To find which of 14 crystals of space group C2/m that contain selenium reaches a minimum direct gap of 0.221 eV within 0.050 eV, we ran LDA calculations in CP2K, one candidate at a time. Each candidate's volume per atom had been calculated earlier. These values are given below.

| candidate | volume per atom (Å³) |
|---|---|
| Mo2SeS3 | 17.6 |
| Mg6ZnGeSe8 | 20.1 |
| Ga3Te2Se | 27.7 |
| Mg3Te2Se | 24.0 |
| As2Se3 | 22.2 |
| GaIn2Se3 | 24.2 |
| Pb2TeSe | 29.5 |
| Ca5SeS4 | 22.4 |
| MoSeS | 18.4 |
| Sc4Te3Se3 | 25.7 |
| Pb5Te3Se2 | 30.1 |
| InBiSe3 | 25.8 |
| Pb7Bi4Se13 | 27.6 |
| Mg6ZnCdSe8 | 20.2 |

Earlier results for crystals of space group C2/m that contain selenium showed that those with a larger volume per atom mostly have a smaller minimum direct gap. This guided the choice of candidates.

The first candidate was Mg6ZnGeSe8, and its minimum direct gap came out as 1.295 eV. This was too high, so a crystal with a larger volume per atom came next: InBiSe3, whose volume per atom is 25.8 Å³. It gave 0.325 eV. Too high. The next candidate, Pb7Bi4Se13, had a larger volume per atom of 27.6 Å³ and came out at 0.342 eV. Pb7Bi4Se13 did not follow the rule of thumb: its result lay further from the target. The volume per atom was not all that mattered, so we kept going. Since the result was too high, we chose Ga3Te2Se, with a larger volume per atom (27.7 Å³). Its result was 0.740 eV. Against the rule of thumb, Ga3Te2Se took the result further from the target. The volume per atom alone did not decide it, and we continued. Since the result was too high, we chose Pb5Te3Se2, with a larger volume per atom (30.1 Å³). Its result was 0.251 eV. The result was within the tolerance, and the search ended with this crystal.